**Control of the volume per atom to set the pressure of Pt (bcc)**

The target is a pressure of 12 GPa ± 4 GPa for Pt (bcc). The volume per atom is varied and each setting is evaluated with BLYP in VASP. Calculations are available only at the following settings: 15.509, 16.807, 18.206 and 18.879 Å³.

The first run, at 18.879 Å³, gives -15 GPa. It is known that a smaller volume means a higher pressure. As the value so far is too low, the search moves to 16.807 Å³, which gives 1 GPa.

The linear estimate is 15.38 Å³. The nearest setting, 15.509 Å³, is calculated next and gives 21 GPa. No available setting reproduces 12 GPa within the tolerance. The results for 15.509 Å³ and 16.807 Å³, which are neighbours, lie on either side of it. Of the two, 15.509 Å³ is closer, at 21 GPa. A linear estimate between them gives about 16.09 Å³.